Target: a formation energy of -1.108 eV/atom for MgGeN2 (Pna2_1), with a tolerance of 0.030 eV/atom. We vary the share of Ge replaced by Si and calculate each case with PBE in GPAW 26.7.0. The settings we can actually compute are 0, 25, 50, 75 and 100 %, and no others.

The first run, at 25 %, gives -0.688 eV/atom. Too high, and with a single point the direction is unclear. A second run at 75 % gives -0.973 eV/atom. A linear estimate through the last two runs points to about 99 %. We run the nearest setting, 100 %, and obtain -1.119 eV/atom. That lands within the tolerance around the target -1.108 eV/atom, and we stop.